The question here is which of 14 crystals of space group P3m1 has a density of 5.714 g/cm³, to within 0.200 g/cm³. I calculated the density of the candidates one after another with rev-vdW-DF2, using CP2K. The following table lists the mean atomic mass, already known for every candidate.

\begin{tabular}{lr}
\hline
candidate & mean atomic mass (u) \\
\hline
BaAlSiH & 48.4 \\
TiMoTe2S2 & 77.2 \\
In3GeSbSe7 & 91.0 \\
TaMoTe2Se2 & 115.0 \\
ReW3Se4S4 & 98.5 \\
Ta2TeSe2S & 113.3 \\
GeBi2Sb2Te7 & 135.6 \\
Cd2Pb2SeS3 & 101.8 \\
HfNbCN & 74.4 \\
Ta2Se3S & 105.1 \\
GaGe2SbS5 & 55.2 \\
ScGe2SbSe5 & 78.5 \\
TaSi5Ge3C3 & 47.9 \\
AuBiTe2 & 165.3 \\
\hline
\end{tabular}

Among crystals of space group P3m1, a higher mean atomic mass has in earlier calculations mostly gone together with a higher density, and I relied on this to choose the next candidate.

I began with TaMoTe2Se2 and found a density of 7.910 g/cm³. The value exceeds the target. I therefore chose a candidate with a lower mean atomic mass, namely TiMoTe2S2 (77.2 u), and obtained 5.663 g/cm³. The crystal thus meets the criterion, and the search was complete after two runs.